### Matching a required elastic constant C33 within crystals that contain cadmium

Goal: among 13 crystals that contain cadmium, find one with an elastic constant C33 of 100.8 GPa within 4.0 GPa. The elastic constant C33 is computed with SevenNet-l3i5 in SevenNet for one candidate after another. I collected the mean nearest-neighbour distance of the candidates from earlier calculations in the following table.

| candidate | mean nearest-neighbour distance (Å) |
|---|---|
| Zn2CdHg3Se6 (P3m1) | 2.60 |
| Cs2CdCl2F2 (I4/mmm) | 2.53 |
| CdHg4Te5 (I-4m2) | 2.88 |
| In2CdSnO6 (P-6m2) | 2.10 |
| Mn2ZnCdO4 (P4/mmm) | 2.27 |
| CaZnCdO3 (P3m1) | 2.11 |
| Sr2Cd5Ag5 (P-6m2) | 2.98 |
| Cd4Te2SeS (P3m1) | 2.71 |
| Ba2MnCdO4 (P4/mmm) | 2.25 |
| Zn2CdHg3Te6 (P3m1) | 2.79 |
| MgZnCdS3 (P3m1) | 2.43 |
| CdPbO3 (R32) | 2.23 |
| Zn2CdHg3S6 (P3m1) | 2.48 |

Earlier results for crystals that contain cadmium show that those with a larger mean nearest-neighbour distance mostly have a lower elastic constant C33. This relation guides the choice among the candidates. The first candidate is Ba2MnCdO4, with an elastic constant C33 of 112.1 GPa. Above the target, so next comes Mn2ZnCdO4, whose mean nearest-neighbour distance is larger at 2.27 Å. It gives 196.9 GPa. The result for Mn2ZnCdO4 moved away from the target, against the rule of thumb, so mean nearest-neighbour distance is not the only factor. I continue the search. Since the result is above the target, I picked a crystal with a larger mean nearest-neighbour distance: Sr2Cd5Ag5, at 2.98 Å. It gives 84.9 GPa. A straight line through the last two points gives a target mean nearest-neighbour distance of roughly 2.88 Å. Among those left, CdHg4Te5 is closest at 2.88 Å, and its result is 42.4 GPa. This is against the rule of thumb: CdHg4Te5 lies further from the target than before. Other factors besides mean nearest-neighbour distance play a part, so I keep searching. Since the result is below the target, I picked a crystal with a smaller mean nearest-neighbour distance: Zn2CdHg3S6, at 2.48 Å. It gives 99.4 GPa. That is within tolerance of the target, so this is the crystal the search was for.